### Adjusting biaxial strain in its plane to set the minimum direct gap of CdSnSeS (single layer)

Calculations with LDA in Quantum ESPRESSO were used to find the biaxial strain in its plane that brings the minimum direct gap of CdSnSeS (single layer) to 0.741 eV within 0.020 eV. Prior to these calculations, the crystal structures were relaxed with PBEsol. The computed settings are restricted to -1.6, -0.8, 0, +0.8 and +1.6 %.

A first run was made at 0 %. It gives 0.631 eV. Since the result falls short of the target and one run does not indicate the direction, a second calculation was made at +0.8 %. It yields 0.731 eV. The deviation from the target of 0.741 eV is within the tolerance, and the search ends after two runs.